Question: at which biaxial strain in the (010) plane does the volume per atom of Ta2PN2Cl (Pc) reach 14.11 Å³, within 0.04 Å³? Calculations with PBE in VASP answer it. Only the settings -2, -1, 0, +1 and +2 % are available for runs.

The first run, at 0 %, gives 14.53 Å³.

So far the value is too high, and stretching a crystal usually gives it more volume. Hence the next run uses −2 %. Result: 14.12 Å³.

The target 14.11 Å³ is met within the tolerance, and the search ends.